I search for the pressure that brings the band gap of GaN (zinc blende) to 1.66 eV ± 0.02 eV, calculating with PBE in the unnamed plane-wave code. The settings I can compute are limited to -2, -1, 0, 0.3, 0.7, 1.5, 3, 5, 7.5 and 10 GPa.

Starting at 0 GPa, I get 1.54 eV. That is too low, and one run does not show which way to go, so I try 3 GPa. It gives 1.65 eV. This meets the target within the tolerance, which ends the search after two runs.